Which of 12 crystals that contain silver has an elastic constant C33 of 132.45 GPa, within 10.00 GPa? Candidates are calculated one at a time with MACE-MPA-0+D3(BJ) in MACE 0.3.16.

We list the formation energy of the candidates in the table below. The values are taken from earlier calculations.

\begin{tabular}{lrr}
\hline
candidate & structure & formation energy (eV/atom) \\
\hline
LaTi2AgO6 & P4/mmm & -2.931 \\
AgI & wurtzite & -0.417 \\
NaAgCl2 & P4/mmm & -1.306 \\
AlInAg2O4 & P-6m2 & -1.590 \\
TaAgN2 & R-3m & -0.516 \\
InAgPt3O8 & R3m & -0.776 \\
Ca3Ag3As2P & P-62m & -0.810 \\
AlAgPt3O8 & R3m & -0.930 \\
La2Ag2Ge3O10 & I4/mmm & -2.098 \\
AgIO4 & I-42m & -0.345 \\
InAgSe2 & P-4m2 & -0.375 \\
ScAlAg2O4 & P-6m2 & -2.236 \\
\hline
\end{tabular}

Earlier results are available for crystals that contain silver. They show that the elastic constant C33 mostly falls as the formation energy rises, so a higher formation energy points to a lower elastic constant C33. This guides the selection. For La2Ag2Ge3O10, the first candidate, the elastic constant C33 is 170.50 GPa. Too high a result calls for a higher formation energy. The candidate AlInAg2O4, at -1.590 eV/atom, gives 395.19 GPa. AlInAg2O4 does not follow the rule of thumb, as its result moved away from the target. Other factors besides the formation energy play a role. Since the value is too high, AgIO4 is taken next for its higher formation energy of -0.345 eV/atom. The result is 7.98 GPa. A linear estimate from the last two results places the target near a formation energy of -0.745 eV/atom. The closest remaining candidate is InAgPt3O8, at -0.776 eV/atom, which gives 134.75 GPa. The result agrees with the target of 132.45 GPa within the tolerance. This crystal is the one looked for.